### The Fermi velocity across crystals of space group P4mm that contain platinum: finding a match

Which of 11 crystals of space group P4mm that contain platinum has a Fermi velocity of 3.065 ×10⁵ m/s, give or take 0.050 ×10⁵ m/s? To answer this, we calculate the Fermi velocity of one candidate after another, using PBE in GPAW 26.7.0.

From earlier calculations we know the mean nearest-neighbour distance of each candidate, and these values are collected in the table that follows.

```
candidate  mean nearest-neighbour distance (Å)
FeNiPtW                                   2.61
Mn2ZnPt                                   2.64
Zr2ZnPt                                   2.82
TiFeCoPt                                  2.53
MnCoNiPt                                  2.49
CoNiPdPt                                  2.65
CoNi2Pt                                   2.52
TiAlCoPt                                  2.60
CrFeNiPt                                  2.55
FeNi2Pt                                   2.54
FeNiPtMo                                  2.60
```

Earlier results for crystals of space group P4mm that contain platinum show that those with a larger mean nearest-neighbour distance mostly have a higher Fermi velocity, and we use this to guide the choice of candidates.

As a first candidate we take CoNi2Pt, which gives 2.789 ×10⁵ m/s.

The result lies below the target. Following the rule of thumb, we pick a crystal whose mean nearest-neighbour distance is larger, namely CrFeNiPt (2.55 Å), and obtain 2.738 ×10⁵ m/s.

Against our expectation, the result for CrFeNiPt moved away from the target, a reminder that the mean nearest-neighbour distance is only a rough guide. The search continues. Because the value is below the target, we look for a larger mean nearest-neighbour distance and take TiAlCoPt (2.60 Å). Its result is 2.816 ×10⁵ m/s.

Because the value is below the target, we look for a larger mean nearest-neighbour distance and take Mn2ZnPt (2.64 Å). Its result is 3.040 ×10⁵ m/s.

With this result the search is over, because this crystal is the one being sought.